### Tuning the minimum direct gap of Mg2CdAsP (P3m1) through the biaxial strain in the (0001) plane

Calculations with PBE0@PBE in GPAW are used to find the biaxial strain in the (0001) plane at which Mg2CdAsP (P3m1) has a minimum direct gap of 1.62 eV, to within 0.02 eV. The crystal structures had been relaxed with PBE before these calculations. The choice is limited to -1.2, 0, +1.2 and +2.4 %, because runs were possible only at these settings.

We start at +2.4 %, which gives 1.40 eV.

With the first run at the limit of the range and its value too low, only the settings on the far side were left to try. +1.2 % came next and gave 1.62 eV.

The result lies close enough to 1.62 eV to count as a match, and the search stopped here.